The aim is to find which of 12 crystals of space group P-62m has a mean nearest-neighbour distance of 2.4751 Å, within 0.0500 Å. The mean nearest-neighbour distance is calculated for one candidate at a time with PBE in VASP.

Known values of mean atomic mass for all candidates are listed here.

```
candidate    mean atomic mass (u)
ZrAlNi                      58.97
Tl5AgSe3                   151.85
KO                          27.55
NaO                         19.49
PbBPF10                     33.77
Cr2MoN3                     40.33
ScAuSi                      90.00
Ti3Ir3Si2Ge                 94.34
LiO                         11.47
Ti2P                        42.24
Zn5TeC2                     59.82
CaZrAg2Pb2                 126.91
```

The choice is guided by earlier results for crystals of space group P-62m: a larger mean nearest-neighbour distance is mostly found where the mean atomic mass is higher.

1. For the first candidate, Tl5AgSe3, the mean nearest-neighbour distance comes out as 2.9639 Å.
2. Since the value is above the target, a crystal with a lower mean atomic mass is chosen next. This is Ti3Ir3Si2Ge (94.34 u), which gives 2.5095 Å.

This is within the tolerance. The search ends after two runs with this crystal.